We determine the biaxial strain in the (001) plane at which the in-plane stress of MgZn2CdO4 (Amm2) reaches -1.63 GPa within 0.40 GPa, using MACE-MPA-0+D3(BJ) calculations in MACE 0.3.16. Runs are available at -2.4, -1.2, +1.2 and +2.4 % and at no intermediate values.

The first run, at -2.4 %, gives -4.00 GPa.

Physical reasoning sets the next step: more stretching needs more tensile stress. As the value is too low, the search continues at +1.2 % and obtains 1.83 GPa.

Next comes -1.2 %, the setting closest to the linear estimate of about -0.9 %. It gives -1.91 GPa.

Since this matches the target of -1.63 GPa within the tolerance, no further runs are needed.